For GaP (zinc blende), we are looking for the share of P replaced by Sb that gives a bulk modulus of 62 GPa within 2 GPa. Each run is a PET-MAD-S 1.6 calculation in UPET. Only 0, 25, 50, 75 and 100 % are open to us as settings for the runs.

The first run, at 0 %, gives 78 GPa.

A value that is too high from the very end of the range narrows things down to one side. Our next run therefore used 50 %, and it returned 61 GPa. With that inside the tolerance, we can stop. The search used two runs altogether.